## Finding the biaxial strain in the (100) plane that gives In6Sb3As2P (Cm) the wanted density

At which biaxial strain in the (100) plane does the density of In6Sb3As2P (Cm) reach 6.435 g/cm³, within 0.009 g/cm³? We answer this with MACE-MPA-0 calculations in MACE 0.3.16. We pick the answer from -1, -0.5, 0, +0.5 and +1 %, because those are the only settings we can run.

We begin with +1 %, which gives 6.270 g/cm³.
So far the result is too low. We know that stretching a crystal usually lowers its density, so the next run uses 0 % and gives 6.362 g/cm³.
From the last two runs, a linear estimate gives about -0.79 %. The nearest setting we can use is -1 %, and it gives 6.451 g/cm³.
The runs at -1 % and 0 % enclose the target, so we pick -0.5 % between them and obtain 6.407 g/cm³.
Between -1 % and -0.5 % there is no further setting to try, and neither result falls within the tolerance of the target. The best we have is -1 %, which gives 6.451 g/cm³. Interpolating linearly, 6.435 g/cm³ would lie at about -0.82 %.